Which of 11 crystals of space group P6_3/mmc has a maximum zone-centre phonon frequency without LO shift of 362.2 cm⁻¹, within 10.0 cm⁻¹? Each candidate is calculated in turn. The calculations use r2SCAN in the unnamed plane-wave code. Each candidate already has a calculated mean nearest-neighbour distance. The values are as follows.

| candidate | mean nearest-neighbour distance (Å) |
|---|---|
| LiCuS | 2.42 |
| Ti2InGe | 2.62 |
| Nb2AlC | 2.36 |
| Nb2InC | 2.40 |
| LaAgO2 | 2.14 |
| Ti3Al | 2.82 |
| MgS2 | 2.26 |
| NiMoP2 | 2.34 |
| LiAuGe | 2.68 |
| BaO | 2.62 |
| Nb2GaC | 2.34 |

Earlier results cover crystals of space group P6_3/mmc. In them, a lower maximum zone-centre phonon frequency without LO shift usually accompanies a larger mean nearest-neighbour distance. That trend guides which candidate comes next.

The search starts with Nb2GaC. The result is 632.1 cm⁻¹. The result is too high. Next comes LiAuGe, with a larger mean nearest-neighbour distance of 2.68 Å. Its value is 330.8 cm⁻¹. The result is too low. Next comes Ti2InGe, with a smaller mean nearest-neighbour distance of 2.62 Å. Its value is 302.9 cm⁻¹. With Ti2InGe, the result drifted away from the target. So the mean nearest-neighbour distance is only a rough guide. The search goes on. As the result is too low, the search moves to a smaller mean nearest-neighbour distance, choosing LiCuS (2.42 Å). This gives 361.6 cm⁻¹. That is the crystal looked for. No further candidates are needed.